## Picking out one of the crystals that contain niobium by its formation energy

Out of 11 crystals that contain niobium, which one has a formation energy of −0.6112 eV/atom, within 0.0400 eV/atom? We calculate formation energy one candidate at a time with r2SCAN+SOC in the unnamed code.

Let's start from what we have: the mean nearest-neighbour distance of every candidate, known from earlier calculations.

```
candidate  structure  mean nearest-neighbour distance (Å)
Nb2CN           Pmmn                                 2.19
NbWC          P4/nmm                                 2.10
Ta5Nb3N8        Amm2                                 2.20
YNbC2           R-3m                                 2.32
Nb3MoN4         Pmm2                                 2.19
Nb4Al3        P6/mmm                                 2.63
ZrNb3N4       I4/mmm                                 2.22
Nb2W          I4/mmm                                 2.79
TaNb4C2N3      P-6m2                                 2.22
NbAl2Ru        I-4m2                                 2.76
TaNbN2          Pmma                                 2.21
```

Looking at earlier results for crystals that contain niobium, we see that a larger mean nearest-neighbour distance usually comes with a higher formation energy. That tells us where to look. First up is Nb2W: −0.0174 eV/atom. The value being too high, the search turns to YNbC2, which has a smaller mean nearest-neighbour distance (2.32 Å). Its calculated value is −0.6248 eV/atom. That's within the tolerance of the target, so we have found our crystal.